Target: a transverse strain of 0.38 % for TaAl3 (I4/mmm), give or take 0.03 %. The setting to find is the strain along [001] under uniaxial stress. Calculations are done with PBE in VASP. The available settings are -2, -1, +1 and +2 %. There are no runs at any other setting.

The first run is at +2 % and gives -0.30 %. We know that a crystal that is stretched in one direction usually shrinks across it. With the current value too low, that points to -1 %, and the run there gives 0.17 %.

A linear estimate from the last two runs gives about -2.3 %. The closest available setting is -2 %, and it gives 0.36 %. So -2 % is the answer, with 0.36 %. We needed three runs.